MgMnGe (P4/nmm): search over thickness of a film with (100) faces for a target surface energy

Goal: a surface energy of 1.47 J/m² (within 0.01 J/m²) for MgMnGe (P4/nmm), to be reached by adjusting the thickness of a film with (100) faces. All runs used PBEsol in the unnamed code. Settings available for the runs: 3.8, 5.7, 7.7 and 9.6 Å. Nothing in between could be run.

First run at 5.7 Å: 1.51 J/m². Too high. With only one point the direction was not known, so a second run followed at 7.7 Å, giving 1.52 J/m².

The result moved away from the target, so the setting was changed to 3.8 Å, on the other side. Result: 1.46 J/m². This result was close enough to the target of 1.47 J/m², within the tolerance, and the search was finished.

The full list of runs, in order of execution, is given below.

| thickness (Å) | surface energy (J/m²) |
|---|---|
| 5.7 | 1.51 |
| 7.7 | 1.52 |
| 3.8 | 1.46 |